Exercise: at which pressure does the lattice parameter c of SrMnBi2 (I4/mmm) reach 20.73 Å, within 0.08 Å? Calculations with PBEsol in the unnamed code answer this. The search is restricted to 0, 1.5, 3 and 6 GPa, since no other settings can be run.

Run 1, at 0 GPa, gives 22.36 Å. The value is too high. We know that pressure usually shortens the lattice parameters, so 1.5 GPa is the setting to try, and it yields 21.86 Å. By a straight line through the last two runs, the target lies at about 4.9 GPa. Running 6 GPa, the closest available, yields 20.72 Å. This lies within the tolerance, so the search ends after three runs.